### Minimum direct gap of ZnSnO2 (P4mm) as a function of pressure

Target: a minimum direct gap of 1.456 eV within 0.020 eV for ZnSnO2 (P4mm). Variable: pressure. Calculations: rVV10, the unnamed code. Restriction: the setting is limited to 0, 1.5, 3, 4.5 and 6 GPa.

The first run is at 0 GPa and gives 1.827 eV. Since the first run already sat at an end of the range and came out too high, every remaining candidate lies on one side of it. Next: 3 GPa. Result: 1.546 eV. Estimate (straight line, last two runs): 4.0 GPa. Available setting closest to it: 4.5 GPa, with 1.446 eV. The result lies within the tolerance around the target 1.456 eV. The search stops after three runs.